The density of SiGe (wurtzite) is to be brought to 3.844 g/cm³, within 0.010 g/cm³, by choosing the biaxial strain in the (0001) plane. Tersoff calculations in LAMMPS are used. The possible settings are 0, +1.5, +3 and +4.5 %. Values between them were not calculated.

A first calculation at 0 % yields 3.931 g/cm³. The result so far was too high. Since stretching a crystal usually lowers its density, the next run used +1.5 %. It gave 3.840 g/cm³. This is close enough to the target. The search took two runs in all.